This search seeks the strain along [001] under uniaxial stress at which the minimum direct gap of YScInN3 (Imm2) equals 1.73 eV within 0.01 eV, computed with MS2 in VASP. The accessible settings are restricted to -1.5, -0.75, 0, +0.75 and +1.5 %.

At 0 %, the result is 1.85 eV.

The result lies above the target. To find the direction, we calculate at +0.75 % and obtain 1.79 eV.

Linear estimation puts the target at about +1.50 %. The nearest setting available is +1.5 %, giving 1.73 eV.

The result lies within tolerance, so the search stops after three runs.